**Search over strain along [001] under uniaxial stress for a target volume per atom of KLiTe (P4/nmm)**

Wanted is the strain along [001] under uniaxial stress at which the volume per atom of KLiTe (P4/nmm) comes to 27.59 Å³, give or take 0.02 Å³. The answer comes from calculations with LDA in VASP 6.6.1. Runs are possible only at -1, 0, +1 and +2 %.

At +1 %, the first calculation gives 27.71 Å³. So far the value is too high. It is known that stretching a crystal usually gives it more volume. This points to -1 % as the next setting. The result is 27.48 Å³.

A straight line through the last two runs reaches the target near 0.0 %. The nearest available setting is 0 %, which gives 27.60 Å³. This lies within the tolerance. The search ends after three runs.

Each run above appears in the table below. The rows follow the order of the runs.

| strain (%) | volume per atom (Å³) |
|---|---|
| 1 | 27.71 |
| -1 | 27.48 |
| 0 | 27.60 |